Screening crystals of 5 elements for a prescribed band gap

Calculations with WC in SIESTA are used to search 10 crystals of 5 elements for one with a band gap of 2.3 eV, within 0.2 eV. Only one candidate is calculated at a time. The calculations were performed on structures previously relaxed with r2SCAN.

The search is guided by the mean atomic mass, which is known for each candidate and given in the table below.

\begin{tabular}{lr}
\hline
candidate & mean atomic mass (u) \\
\hline
CdAg2SnSe2S2 (Ama2) & 83.62 \\
BaCaGe2H4O8 (I-4) & 28.42 \\
LaNbSiGeO8 (I-4m2) & 38.38 \\
NaLi2Lu3Rh3Sb3 (Imm2) & 102.98 \\
CuAgHgGeSe4 (Ama2) & 95.06 \\
BaCaZrHfO6 (F-43m) & 54.31 \\
Sc4HfSi2GeO14 (Cm) & 32.32 \\
TiTa2WSi4Ge4 (C222) & 83.04 \\
ZnCdSiGeO6 (R3) & 37.45 \\
Zn3CuSiSn3P8 (C2) & 55.73 \\
\hline
\end{tabular}

For crystals of 5 elements, earlier results indicate that the band gap is mostly smaller where the mean atomic mass is higher. This trend is used in choosing the next candidate.

The first candidate is CuAgHgGeSe4, and its band gap is found to be 0.0 eV.

The value lies below the target. A candidate with a lower mean atomic mass is therefore needed, and Zn3CuSiSn3P8, with 55.73 u, is calculated, giving 0.0 eV.

Since the result falls short of the target, the next candidate should have a lower mean atomic mass. BaCaGe2H4O8 is chosen (28.42 u), and 4.2 eV is obtained.

The linear estimate from the last two results is a mean atomic mass of about 40.77 u. Since LaNbSiGeO8, at 38.38 u, is the closest candidate remaining, it is calculated next, giving 2.3 eV.

The search is concluded here, as this crystal gives the required value.